Among 11 crystals that contain strontium, we want one with an elastic constant C44 of 16.10 GPa, accepting a deviation of up to 2.00 GPa. The candidates are run one by one with PET-OMat-S+D3(BJ) in UPET 0.3.1. For each candidate, the volume per atom is known from previous calculations, as listed below.

| candidate | structure | volume per atom (Å³) |
|---|---|---|
| K5Sr2As3 | I4/mmm | 34.8 |
| BaSr2AsP | P4mm | 40.1 |
| Sr2VGaO6 | Fm-3m | 11.6 |
| Sr3NCl3 | Pm-3m | 26.4 |
| SrAlGeH | P3m1 | 18.8 |
| Cs2SrZnBr6 | I4/m | 34.9 |
| Cs5SrCaP3 | I-4m2 | 37.6 |
| Sr3Se2S | P-6m2 | 29.1 |
| Cs5Sr2Bi3 | I4/mmm | 50.3 |
| Sr3AsCl3 | Pm-3m | 31.6 |
| SrLiTiH6 | F-43m | 12.0 |

A useful guide comes from earlier results for crystals that contain strontium: where the volume per atom is larger, the elastic constant C44 is mostly lower.

A first run for SrAlGeH yields 46.99 GPa. The target lies lower, so we went to a crystal with a larger volume per atom: Sr3AsCl3, at 31.6 Å³, which gives 14.93 GPa. That matches the target of 16.10 GPa within the tolerance, and the search ends after two runs.